We look among 12 crystals that contain scandium for one whose band gap is 3.497 eV, to within 0.100 eV. Each candidate is calculated separately with revPBE in SIESTA.

From earlier calculations, the formation energy of each candidate is already known:

| candidate | formation energy (eV/atom) |
|---|---|
| ScAlN2 (R-3m) | -1.537 |
| ScTaO4 (Cmc2_1) | -3.085 |
| ScCd2Ru (Heusler) | 0.015 |
| Sc2GaInO6 (Cm) | -2.462 |
| ScAlIn2O4 (P-3m1) | -2.153 |
| ScGeSbTe4 (Cmme) | -0.379 |
| LuScTa2O8 (P2) | -3.122 |
| ScInN2 (R-3m) | -0.818 |
| ScAlCu2O4 (P-3m1) | -2.050 |
| ScGa2Ru (Heusler) | -0.481 |
| MgSc2C2 (P-3m1) | -0.171 |
| ScAlBi2O6 (P4/mmm) | -1.916 |

Earlier results for crystals that contain scandium show that those with a higher formation energy mostly have a smaller band gap. That guides the choice here.

ScGeSbTe4 first. Its band gap is 0.000 eV. The result is below the target, so we move to a lower formation energy. LuScTa2O8 has -3.122 eV/atom and gives 4.015 eV. A linear estimate puts the required formation energy at about -2.768 eV/atom. Among the remaining crystals Sc2GaInO6, at -2.462 eV/atom, is nearest. Its result is 2.453 eV. The last two results, on a straight line, point to a formation energy of about -2.903 eV/atom. ScTaO4 is closest with -3.085 eV/atom and gives 3.442 eV. That fits, so the search stops with this crystal after four runs.